The aim is to find, among 9 crystals that contain germanium, one with a minimum direct gap of 1.7 eV within 0.1 eV. Candidates are calculated one by one using optB86b-vdW in VASP. The geometries used here were obtained from an earlier relaxation with r2SCAN+rVV10. For all candidates, the mean atomic mass is available in advance:

| candidate | structure | mean atomic mass (u) |
|---|---|---|
| Ge7SnSe8 | Cm | 78.7 |
| GeSnPb2F8 | P4mm | 63.1 |
| ScGeSbSe4 | R3m | 79.3 |
| HfTi2GeS8 | Pmm2 | 50.3 |
| Sr2GeSnF8 | P4mm | 43.2 |
| GeSnS3 | P2_1/c | 57.5 |
| HfTi2GeO8 | Pmm2 | 39.6 |
| Ca2GeSnF8 | P4mm | 35.3 |
| GeBiSbTe4 | R3m | 130.5 |

For crystals that contain germanium, earlier calculations indicate that a smaller minimum direct gap mostly accompanies a higher mean atomic mass. The candidates are ranked accordingly.

1. The calculation for Ge7SnSe8, the first candidate, yields a minimum direct gap of 0.8 eV.
2. The last result is short of the target, so the search moves to GeSnS3, which has a lower mean atomic mass (57.5 u). It returns 1.6 eV.

This is the crystal the search was looking for, so it ends here.